This brief looks among 10 crystals that contain silicon for one with a mean nearest-neighbour distance of 1.91 Å, with a tolerance of 0.02 Å. Runs use MACE-MPA-0 in MACE, one candidate at a time.

For guidance, here is the mean atomic mass of each candidate, known beforehand.

| candidate | mean atomic mass (u) |
|---|---|
| Ni5Pd2IrSi8 (Cm) | 57.70 |
| HfWSiC (R3m) | 100.61 |
| CoPt3Si8 (Cmmm) | 72.40 |
| NiPd2RuSi8 (Cm) | 49.77 |
| Mg4SiSnO8 (F-43m) | 26.57 |
| Si3Ge2PbC6 (P31m) | 42.40 |
| HfSiGe2Sn4O16 (Fmmm) | 45.11 |
| Hf2Si3C5 (P3m1) | 50.13 |
| MoSi3C4 (Cm) | 28.53 |
| LaRu3Si2 (P6/mmm) | 83.05 |

Within crystals that contain silicon, earlier results link a higher mean atomic mass to a larger mean nearest-neighbour distance in most cases. I let this steer the search.

1. The search begins with HfWSiC, with a mean nearest-neighbour distance of 2.28 Å.
2. Too high. I pick CoPt3Si8, with a lower mean atomic mass of 72.40 u, and get 2.40 Å.
3. For CoPt3Si8, the value went the wrong way, which shows that the mean atomic mass is only part of the picture. Since the value is too high, the next choice is Mg4SiSnO8, whose mean atomic mass is lower at 26.57 u. The result is 1.89 Å.

The result is close enough to 1.91 Å. I take this crystal as the answer.